Volume per atom of Al2Ga5InN8 (I-4m2) as a function of biaxial strain in the (001) plane

The aim is to find the biaxial strain in the (001) plane at which Al2Ga5InN8 (I-4m2) has a volume per atom of 11.67 Å³, within 0.01 Å³. Method: PBEsol in VASP 6.6.1. Calculations can be done at -0.5, 0, +0.5 and +1 % and at no other setting.

A run at 0 % yields 11.62 Å³. The current value is too low. It is known that stretching a crystal usually gives it more volume. This points to +1 %, and the run there gives 11.72 Å³.

A linear estimate from the last two runs puts the target near +0.50 %. The closest setting, +0.5 %, gives 11.67 Å³. The result lies within the tolerance, so no further run is needed.